For YSc4In3N8 (Pm), we searched for the biaxial strain in the (001) plane yielding a strain normal to the plane of 0.499 % within 0.100 %, with each run calculated at the MACE-MPA-0 level in MACE 0.3.16. Runs can be carried out only at -2, -1, +1 and +2 %, with no intermediate settings.

We began at -2 %, which yields 1.027 %.

With the current value too high, the choice of the next setting follows from the fact that a crystal that is stretched in a plane usually gets thinner across it. Accordingly, -1 % is calculated next and yields 0.503 %.

Since this is within the tolerance, the search is complete after two runs.